Target minimum direct gap among crystals that contain aluminium

Target: minimum direct gap of 2.453 eV (tolerance 0.100 eV). Candidates: 11 crystals that contain aluminium. Method: MS2, VASP 6.6.1, one candidate per run. All structures had been relaxed beforehand using PBEsol.

Each candidate is listed with its known mean atomic mass.

| candidate | structure | mean atomic mass (u) |
|---|---|---|
| Sc3AlInN5 | I4mm | 35 |
| Y2ScAlO6 | R3 | 35 |
| Al4RuOs | C2/m | 67 |
| Ba2TaAlO6 | P4/mmm | 58 |
| Al3InB2N6 | P1 | 25 |
| AlGaInP3 | Imm2 | 51 |
| AlGaIn2N4 | P3m1 | 48 |
| InAlSb2 | P3m1 | 96 |
| LiAlO2 | P3m1 | 16 |
| AlGaInP3 | P3m1 | 51 |
| Sr3NbAlO7 | I4mm | 41 |

The choice of the next candidate follows a trend seen in earlier results for crystals that contain aluminium: a higher mean atomic mass mostly comes with a smaller minimum direct gap.

The search starts with Sc3AlInN5, which gives 0.681 eV. The value is too low. LiAlO2, whose mean atomic mass is lower at 16 u, is calculated next and gives 2.409 eV. The crystal sought has been found, after two runs.